The aim of this series of runs is to find the thickness of a film with (001) faces at which the mean nearest-neighbour distance of NaCl (rock salt) reaches 2.766 Å, within 0.001 Å. Each run is a PBEsol calculation in Quantum ESPRESSO. The settings available for runs are 5.6, 8.4, 11.2 and 14 Å, and each run uses exactly one of them.

At 8.4 Å, the starting point, the calculation yields 2.779 Å. This is too high, and a single run does not show which way to move, so a second run is made at 14 Å, which gives 2.784 Å. That step moved away from the target. The search therefore turns to the other side, and the run at 5.6 Å yields 2.767 Å. The result falls within the tolerance around the target 2.766 Å, which ended the search after three runs.